The task is to find, among 11 crystals that contain magnesium, a crystal with a formation energy of −0.636 eV/atom within 0.070 eV/atom. We use PBEsol in GPAW 26.7.0 and treat the candidates one by one.

The starting point is the mean nearest-neighbour distance of each candidate, which earlier calculations supply as follows.

| candidate | mean nearest-neighbour distance (Å) |
|---|---|
| LiMgGa2Ge2 (P3m1) | 2.6867 |
| MgZn5Te6 (R3) | 2.6363 |
| CaMgSi (P4/nmm) | 2.8563 |
| NaLaMg4Sb4 (P2/m) | 2.9158 |
| Mg2InAgSe4 (I-42m) | 2.5793 |
| MgZnGeO4 (Imma) | 1.9371 |
| Mg2ZnO3 (P-6m2) | 2.0121 |
| MgZn2Se3 (I-4m2) | 2.4668 |
| MgPbSeS (Pmm2) | 2.5921 |
| SrMgSO (R3m) | 2.4917 |
| Mg5TeSe4 (I4/m) | 2.6834 |

The choice of candidates draws on earlier results for crystals that contain magnesium: within this group, a higher formation energy mostly accompanies a larger mean nearest-neighbour distance. The search starts with MgZn2Se3. Its formation energy is −0.838 eV/atom. The value lies below the target. We therefore choose Mg2InAgSe4, with a larger mean nearest-neighbour distance of 2.5793 Å, and obtain −0.787 eV/atom. Drawing a straight line through the two latest results, we expect the target at a mean nearest-neighbour distance of roughly 2.9124 Å. NaLaMg4Sb4, with 2.9158 Å, lies nearest among the rest. It yields −0.622 eV/atom. This is the crystal the search looks for, and the search ends after three runs.